The aim of this search is to find the biaxial strain in the (001) plane at which the maximum zone-centre phonon frequency without LO shift of BP (zinc blende) reaches 832.0 cm⁻¹, within 4.0 cm⁻¹. Each run is a PBEsol calculation in Quantum ESPRESSO. The set of settings for which runs can be carried out is fixed to -3, -1.5, 0, +1.5 and +3 %.

The first run, at +1.5 %, gives 793.9 cm⁻¹. The value is too low. Since one run alone does not tell which direction raises it, a second run follows at +3 %, giving 777.2 cm⁻¹. A straight line through the last two runs reaches the target at about -1.9 %. The nearest available setting is -1.5 %, which gives 830.0 cm⁻¹. That is close enough to the target of 832.0 cm⁻¹, and the search stops after three runs.

For reference, the following table gives each run in sequence, as it was performed.

| strain (%) | max. phonon at Γ, no LO shift (cm⁻¹) |
|---|---|
| 1.5 | 793.9 |
| 3 | 777.2 |
| -1.5 | 830.0 |